**Determination of the biaxial strain in the (10-10) plane at which ZnS (wurtzite) attains a specified band gap**

The biaxial strain in the (10-10) plane at which the band gap of ZnS (wurtzite) reaches 2.95 eV, within 0.02 eV, is sought. It is determined by calculations with HSE06@PBE in GPAW 26.7.0. The calculations were performed on structures previously relaxed at the PBE level. The available settings are restricted to -1, 0, +1 and +2 %.

A first calculation is made at 0 %, with the result 3.21 eV. The value is above the target, and the direction of change is not yet known, so +1 % is tried next. It gives 3.08 eV.

The last two runs, joined by a straight line, put the target at roughly +2.0 %. The run is made at +2 %, the nearest available setting, and gives 2.95 eV. Agreement with the target within the tolerance is reached, and the search is closed, three runs having been made.